This entry searches for the biaxial strain in the (0001) plane at which TaMo (R-3m) has a mean nearest-neighbour distance of 2.681 Å, within 0.005 Å. All runs use rev-vdW-DF2 in CP2K 2026.2. Runs are available only at 0, +1.5, +3 and +4.5 %.

The first run is at 0 %. It gives 2.765 Å. Since the first value was too high and came from an end setting, the search can only move one way. It moves to +3 %, which gives 2.695 Å. That step was too small. The next run goes further, to +4.5 %. It gives 2.671 Å. No setting meets the target. The target of 2.681 Å lies between the results for +3 % and +4.5 %, but neither is within the tolerance. The closest is +4.5 %, with 2.671 Å. A straight line between the two results reaches 2.681 Å at about +3.9 %.